### Finding the pressure at which TiN (rock salt) reaches a chosen entropy at 298 K

Suppose we need TiN (rock salt) with an entropy at 298 K of 14.12 J/(K·mol of atoms), within 0.05 J/(K·mol of atoms). Which pressure achieves this? Calculations with PBEsol in Quantum ESPRESSO will tell. Calculations are available only at the following settings: 0, 2.5, 5, 7.5 and 10 GPa.

To start, we try 0 GPa, which gives 14.92 J/(K·mol of atoms). Our first choice was an extreme setting, and it produced a value that is too high. Only one side of the range is left to search. Running 2.5 GPa gives 14.65 J/(K·mol of atoms).

From a linear estimate based on the last two results, the target lies near 7.4 GPa. At 7.5 GPa, the closest setting, the result is 14.15 J/(K·mol of atoms). This is within the tolerance, so the search ends.